## Step by step: choosing the biaxial strain in the (010) plane for a wanted minimum direct gap in ZrPbS3 (Pnma)

Using LDA in SIESTA 5.4.2, we will search for the biaxial strain in the (010) plane at which the minimum direct gap of ZrPbS3 (Pnma) comes to 1.16 eV, allowing a deviation of 0.01 eV. One detail to keep in mind is that the crystal structures were relaxed with PBE before these calculations were made. Before you choose, check which settings are available. The calculations exist only for -3.6, -2.4, -1.2 and 0 %.

At 0 %, the first run comes out at 1.22 eV. With the first run at the end of the range and its value too high, the settings on one side are all that is left. The run with -2.4 % gives 1.11 eV. A straight line through the last two runs reaches the target at about -1.3 %. The nearest available setting is -1.2 %, which gives 1.16 eV. That is within the tolerance of the target, so the search is finished.